Finding the biaxial strain in the (0001) plane that gives Hf3CN2 (P-3m1) a chosen strain normal to the plane

For Hf3CN2 (P-3m1), we search for the biaxial strain in the (0001) plane that brings the strain normal to the plane to −0.51 %, allowing a deviation of 0.10 %. All runs use PBE in VASP 6.6.1. Only the following settings are available for runs: -1.6, -0.8, +0.8 and +1.6 %.

The first run, at −0.8 %, gives 0.51 %. At this stage the value is too high. Physics helps with the next step: a crystal that is stretched in a plane usually gets thinner across it. We therefore choose +0.8 %, which gives −0.49 %. The value falls within the tolerance, so no further runs are needed. In all, the search took two runs.